Searching crystals that contain nitrogen for a given density of states near the Fermi level

The task in this entry is to find, among 12 crystals that contain nitrogen, one whose density of states near the Fermi level is 0.450 states/eV per atom within 0.010 states/eV per atom. Each candidate is calculated separately with AM05 in Quantum ESPRESSO. Before these calculations I relaxed the crystal structures with a different method, r2SCAN. Each candidate's mean atomic mass is given below. These values are known before the search starts.

| candidate | structure | mean atomic mass (u) |
|---|---|---|
| AlGa4As3N2 | R3m | 56 |
| ZrHf2NbN4 | P4/mmm | 75 |
| Ta2WCN2 | Pm | 98 |
| TiVCN | P4/mmm | 31 |
| ZrHfN2 | Pmmn | 74 |
| TaMoN2 | Imm2 | 76 |
| Ti3Mo2C2N3 | R3m | 40 |
| TiNb2CN2 | P3m1 | 46 |
| NbN | NiAs type | 53 |
| ZrW2N3 | I4/mmm | 83 |
| Ta2WMoN4 | P3m1 | 87 |
| Ti2NbVN4 | Cmmm | 37 |

Among crystals that contain nitrogen, a higher mean atomic mass has mostly gone with a lower density of states near the Fermi level in earlier results. I let this guide which candidate to try.

Beginning with ZrHfN2, I get 0.305 states/eV per atom. That is too low, so I turn to a crystal with a lower mean atomic mass: NbN, whose mean atomic mass is 53 u. It gives 0.316 states/eV per atom. To bring the value up I take Ti2NbVN4, whose mean atomic mass of 37 u is lower. It yields 0.503 states/eV per atom. A straight line through the last two results puts the target at a mean atomic mass of about 42 u. Of the candidates left, Ti3Mo2C2N3 comes nearest with 40 u, and it gives 0.445 states/eV per atom. So this is the crystal the search was meant to find.